Searching crystals of space group Amm2 for a target maximum zone-centre phonon frequency without LO shift

The aim is to find, among 12 crystals of space group Amm2, a crystal with a maximum zone-centre phonon frequency without LO shift of 626 cm⁻¹, accepted within 20 cm⁻¹. Each candidate is calculated separately with PBEsol, using the unnamed code. Earlier calculations provide the mean nearest-neighbour distance for every candidate, as shown in the following table.

```
candidate    mean nearest-neighbour distance (Å)
ZrTiW2N2                                  2.0482
Li12Sc4SO11                               1.9468
Ti3Mo3Si4                                 2.4645
ZrTi3N2                                   2.0945
ScVPb2O6                                  1.9492
La2InSi                                   2.9603
Al2Ga2SbP3                                2.3990
TiTa2N3                                   2.1816
Cu2AgSn                                   2.6829
SrZrSi2                                   2.6636
ZrGePb2O6                                 1.9857
TiNbGe2                                   2.7061
```

For crystals of space group Amm2, earlier results indicate that the maximum zone-centre phonon frequency without LO shift is mostly lower where the mean nearest-neighbour distance is larger. The search uses this to decide which candidate to try. Starting with Ti3Mo3Si4, the calculated maximum zone-centre phonon frequency without LO shift is 477 cm⁻¹. To bring the value up, the next candidate should have a smaller mean nearest-neighbour distance. The choice is ZrTi3N2, at 2.0945 Å, which gives 620 cm⁻¹. With this result inside the tolerance, the crystal is identified, and the workflow stops after two runs.